## Which biaxial strain in the (001) plane yields the wanted volume per atom in InNi3Cu3Bi (Pm)

At what biaxial strain in the (001) plane does the volume per atom of InNi3Cu3Bi (Pm) reach 13.73 Å³, within 0.01 Å³? Calculations with PBEsol in VASP answer this. The choice of setting is limited to -0.5, 0, +0.5 and +1 %.

A first calculation at 0 % gives 13.66 Å³.

Current value: too low. Because stretching a crystal usually gives it more volume, we move to +1 %. Result: 13.80 Å³.

A linear estimate from the last two points gives about +0.50 %. We run the closest available setting, +0.5 %, and get 13.73 Å³.

So +0.5 % is the answer. It gives 13.73 Å³, within tolerance.

The runs, in the order they were carried out, are collected here.

| strain (%) | volume per atom (Å³) |
|---|---|
| 0 | 13.66 |
| 1 | 13.80 |
| 0.5 | 13.73 |